In this part I wanted to find out at which pressure the volume per atom of InTe (rock salt) reaches 26.144 Å³, within 0.100 Å³. To answer this I ran calculations with PBEsol in the unnamed code. Runs were possible only at 0, 2, 4, 6 and 8 GPa, so I had to choose from these values.

I began with a run at 0 GPa, which gave 29.178 Å³. The value so far was too high. Since pressure lowers the volume per atom, I moved to 2 GPa, which gave 28.116 Å³.

A linear estimate from the last two runs put the target at about 5.7 GPa. I could not use that value exactly, so I ran 6 GPa instead and obtained 26.517 Å³. Since the change was in the right direction but too small, I continued to 8 GPa and got 25.876 Å³. I found no setting that works. The neighbouring settings 6 GPa and 8 GPa give results on either side of 26.144 Å³, yet both are outside the tolerance. Of the two, 8 GPa comes closest with 25.876 Å³, and a linear estimate puts the target at about 7.2 GPa.